Using PBEsol in Quantum ESPRESSO 7.5, we calculated the effective hole mass of one candidate at a time, looking among 17 crystals of two elements for a value of 1.836 mₑ within 0.070 mₑ.

Earlier calculations had given the band gap for every candidate. These values are collected in the following table.

| candidate | structure | band gap (eV) |
|---|---|---|
| MgSe | rock salt | 1.8 |
| Si2C3 | I-4m2 | 1.0 |
| BiF3 | Fm-3m | 4.1 |
| Si5Sn3 | P-43m | 0.4 |
| Y2O3 | P2_1/m | 2.8 |
| Na2Te | antifluorite | 2.0 |
| SiO2 | P4_12_12 | 5.6 |
| MgSe2 | Pa-3 | 1.6 |
| LiI | wurtzite | 4.3 |
| ZnTe | zinc blende | 1.3 |
| SiO2 | P4_32_12 | 5.6 |
| LiBr | rock salt | 5.0 |
| NaO | Immm | 1.9 |
| Na3Sb | P6_3/mmc | 0.4 |
| MgTe | wurtzite | 2.4 |
| Si13Ge | Cm | 0.5 |
| WS3 | P2_1/c | 0.9 |

For crystals of two elements, earlier results indicated that a larger band gap mostly went with a larger effective hole mass. We used this to choose among the candidates.

1. The search started with Si2C3. Its effective hole mass was 0.572 mₑ.
2. The value lay below the target, so the search moved to a larger band gap. For BiF3, with 4.1 eV, the calculation gave 1.687 mₑ.
3. The linear estimate from the last two runs was a band gap of about 4.5 eV. Among the crystals left, LiI, at 4.3 eV, was nearest, and its calculation gave 0.895 mₑ.
4. The rule of thumb failed for LiI, whose result moved away from the target. Since band gap evidently did not settle the matter alone, we carried on. Since the value was below the target, the search moved to a larger band gap with SiO2 (P4_12_12), at 5.6 eV, which gave 1.828 mₑ.

This crystal met the target within the tolerance, and the search ended after four runs.